Candidates: 10 crystals of space group R32 that contain oxygen. Target minimum direct gap 5.717 eV ± 0.100 eV. One calculation per candidate, HSEsol, VASP. Geometry from a prior relaxation with PBEsol. Known mean atomic mass for all candidates:

| candidate | mean atomic mass (u) |
|---|---|
| ScInO3 | 41.55 |
| ScGaO3 | 32.54 |
| Sc2ZrPbO6 | 48.43 |
| LaYGa2O6 | 46.33 |
| LaSc3B4O12 | 25.45 |
| YScAl2O6 | 28.38 |
| LaCo3B4O12 | 27.55 |
| AlGaO3 | 28.94 |
| GaInO3 | 46.51 |
| AlInO3 | 37.96 |

Among crystals of space group R32 that contain oxygen, those with a higher mean atomic mass have mostly had a smaller minimum direct gap in earlier results, so the search uses mean atomic mass as a guide.

Began with GaInO3, which gives 3.387 eV.

Below target, so lower mean atomic mass next: YScAl2O6, mean atomic mass 28.38 u, gives 5.838 eV.

From the last two results, linearly, target at mean atomic mass ≈ 29.28 u. AlGaO3 comes closest with 28.94 u and gives 5.986 eV.

AlGaO3 moved the result away from the target, against the rule of thumb. Mean atomic mass does not decide alone. Search continues. To lower the result, ScGaO3 is tried, with a higher mean atomic mass of 32.54 u. It gives 5.684 eV.

This is the crystal sought. Search closed.